# What biaxial strain in the (100) plane brings W3Mo2 (Fmmm) to the wanted mean nearest-neighbour distance

The task is to find the biaxial strain in the (100) plane at which W3Mo2 (Fmmm) has a mean nearest-neighbour distance of 2.7102 Å, to within 0.0020 Å. The mean nearest-neighbour distance is calculated with EAM in LAMMPS. We are restricted to runs at -3.6, -2.4, -1.2 and 0 %.

A first run is made at −2.4 %, and it gives 2.7140 Å.
The value so far is too high. Since stretching a crystal usually moves its atoms apart, the next setting to try is −3.6 %, which gives 2.7041 Å.
The closest result is the one for −2.4 %, at 2.7140 Å, but it is still outside the tolerance. The target of 2.7102 Å lies between the results for the neighbouring settings −3.6 % and −2.4 %, and a straight line between those two results reaches it at about −2.9 %.